The question is which share of Nb replaced by W gives NbSb2 (C2/m) a lattice parameter a of 10.335 Å, with a tolerance of 0.003 Å. PBE calculations in VASP settle it. The choice is limited to 0, 8.33, 16.67 and 25 %, since calculations are possible at these settings and at no others.

The search begins at 0 %, with a result of 10.346 Å. The search began at the limit of the available settings, and the result there was too high. With only one direction left open, the next run took 8.33 % and returned 10.335 Å. Since the result is within the tolerance, the search ends.